The aim of this search is to find the share of Ni replaced by Ru at which the lattice parameter a of NiSi2 (fluorite) reaches 5.60 Å, within 0.01 Å. Each setting is checked by a calculation with PET-OMat-S in UPET. The available settings are 0, 25, 50, 75 and 100 %, and runs at any other setting are not possible.

The first run, at 75 %, gives 5.62 Å.

This is too high, and a single run does not show which way the setting should move, so a second run follows at 50 %. It gives 5.56 Å.

No available setting meets the tolerance. The target of 5.60 Å lies between the results of the neighbouring settings 50 % and 75 %, but both miss it by too much. Of the two, 75 % comes closest with 5.62 Å, and linear interpolation places the target at roughly 67 %.